Find the thickness of a film with (100) faces at which Sc3InN4 (I4/mmm) has a band gap of 1.261 eV, within 0.008 eV. The runs use PBEsol in VASP 6.6.1. Runs are possible only at 4.5, 6.8, 9 and 11.3 Å.

At 11.3 Å, the first run gives 1.187 eV.

Since the first run sat at the end of the range and came out too low, the search can move in one direction only. Step: 6.8 Å, giving 1.262 eV.

This matches 1.261 eV within the tolerance, which ends the search.